At which thickness of a hydrogen-capped film with (111) faces does the minimum direct gap of Si (diamond) come to 2.37 eV, within a tolerance of 0.02 eV? To answer this, a series of SCAN calculations was run in VASP 6.6.1. Structural relaxation had been performed earlier with r2SCAN, and the resulting crystal structures were used as they were. Calculations are available only at 6.3, 9.4, 12.6 and 15.7 Å, so the answer can be given only in terms of these settings.

The first setting tried is 15.7 Å, which gives 2.04 eV. With the first run at one end of the range producing a value that was too low, only settings lying on one side were left to examine. Of these, 9.4 Å came next, and the result was 2.19 eV.

Continuing in the same direction, since the last step did not go far enough, the next run at 6.3 Å gives 2.38 eV. This falls within the tolerance around the target of 2.37 eV, so the search closes after three runs.